Searching crystals of two elements for a chosen minimum direct gap

The question is which of 12 crystals of two elements reaches a minimum direct gap of 1.37 eV, to within 0.30 eV. Each candidate is calculated separately with TASK, using VASP 6.6.1. Before these calculations, the structures had been relaxed with HSE06+D3, which is a different method. The table below lists the mean atomic mass of each candidate, which is already known.

| candidate | structure | mean atomic mass (u) |
|---|---|---|
| BiSe2 | C2/m | 122 |
| CO | Pnma | 14 |
| CS2 | Cmce | 25 |
| SiF4 | C2/c | 21 |
| SnS2 | R-3m | 61 |
| MoS2 | R3m | 53 |
| CO2 | Pbcn | 15 |
| Te2C | rutile | 89 |
| SiSe2 | CdI2 type | 62 |
| CO2 | rutile | 15 |
| CS2 | rutile | 25 |
| CO2 | Pa-3 | 15 |

Earlier results for crystals of two elements show that those with a higher mean atomic mass mostly have a smaller minimum direct gap. This rule guides the choice of the next candidate.

Candidate 1 is CS2 (Cmce), with a calculated minimum direct gap of 4.21 eV. The result is above the target. The next choice is a crystal with a higher mean atomic mass: MoS2, at 53 u. It gives 2.02 eV. From the last two results, a straight line points to a mean atomic mass near 61 u. SnS2 is nearest among those left, with 61 u, and gives 2.58 eV. The result for SnS2 moved away from the target, against the rule of thumb. So the mean atomic mass does not decide everything. The search continues. To lower the result, we choose a higher mean atomic mass. The candidate SiSe2 (62 u) gives 2.15 eV. This is too high, so the next candidate should have a higher mean atomic mass. We take Te2C, whose mean atomic mass is 89 u. It gives 2.36 eV. Against the expected tendency, Te2C moved the result away from the target. The mean atomic mass alone does not determine the outcome. The search goes on. To lower the result, we choose a higher mean atomic mass. The candidate BiSe2 (122 u) gives 1.48 eV. No further crystals need to be checked, because this result is within the tolerance. This crystal is the one that was looked for.